**Locating the shear strain between [100] and [001] that gives Ba3HfTi2O9 (P4/mmm) a chosen mean nearest-neighbour distance**

Target: a mean nearest-neighbour distance of 2.146 Å for Ba3HfTi2O9 (P4/mmm), within 0.001 Å. The setting varied is shear strain between [100] and [001], and each run uses PBEsol in VASP. Runs can be performed only at 0, +2.25, +4.5 and +6.75 %.

A first run at 0 % yields 2.163 Å. Too high at the first, end-of-range setting. That leaves settings on one side only. The next, +2.25 %, gives 2.156 Å. A straight line through the last two runs reaches the target at about +5.5 %. The nearest available setting is +4.5 %, which gives 2.150 Å. Drawing a straight line through the last two results gives about +6.0 %, so the next run is at +6.75 %, the nearest setting. It gives 2.144 Å. Neither +4.5 % nor +6.75 %, adjacent among the available settings, lands within the tolerance of the target value, though 2.146 Å lies between their results. Closest: +6.75 %, giving 2.144 Å. Interpolating linearly gives roughly +6.0 %.